Among 8 hydrogen-doped crystals, a crystal is sought whose change in volume per atom equals 0.40 % to within 0.02 %. Candidates are calculated one after the other with PBE in the unnamed code. The distance to the site's neighbours of each candidate is known from earlier calculations and is listed below.

| candidate | crystal structure | defect | mean distance to neighbours (Å) |
|---|---|---|---|
| OsO3 | ReO3 type | H-doped, cell of 32 atoms | 1.9056 |
| Sr2ZrHfO6 | I4/m | H-doped, cell of 30 atoms | 2.1625 |
| TiO2 | C222_1 | H-doped, cell of 36 atoms | 1.8243 |
| BaTiO3 | Cmm2 | H-doped, +2.4% biaxial strain in the (110) plane, cell of 30 atoms | 2.1873 |
| LiF | rock salt | H-doped, cell of 54 atoms | 2.0398 |
| Cu2O | Pn-3m | H-doped, cell of 24 atoms | 1.6356 |
| YTaO4 | P2_1 | H-doped, cell of 24 atoms | 2.1240 |
| In2CO | P3m1 | H-doped, cell of 36 atoms | 2.3988 |

For hydrogen-doped crystals, earlier results indicate that the change in volume per atom is mostly larger where the distance to the site's neighbours is larger. The choice of the next candidate follows this.

For H-doped OsO3, the first candidate, the calculated change in volume per atom is -0.21 %.

The result lies below the target. Moving to a larger distance to the site's neighbours, the next candidate is H-doped LiF, at 2.0398 Å, and it gives -0.02 %.

A straight line through the last two results puts the target at a distance to the site's neighbours of about 2.3365 Å. H-doped In2CO comes nearest among those left, at 2.3988 Å. It gives 0.40 %.

This identifies the crystal sought, after three runs.